Biaxial strain in the (001) plane required for a target band gap in ZrHfO4 (I-4m2)

At which biaxial strain in the (001) plane does the band gap of ZrHfO4 (I-4m2) come to 3.96 eV, within 0.03 eV? Calculations with optB88-vdW in CP2K answer this. The calculations were performed on crystal structures previously relaxed with PBEsol. Calculations can be run only at the following settings: -1.5, 0, +1.5 and +3 %.

Starting at 0 %, the calculation gives 4.15 eV. That is above the target, but one point does not tell which way to go. A run at +1.5 % gives 3.95 eV. This is within the tolerance, so the search ends here after two runs.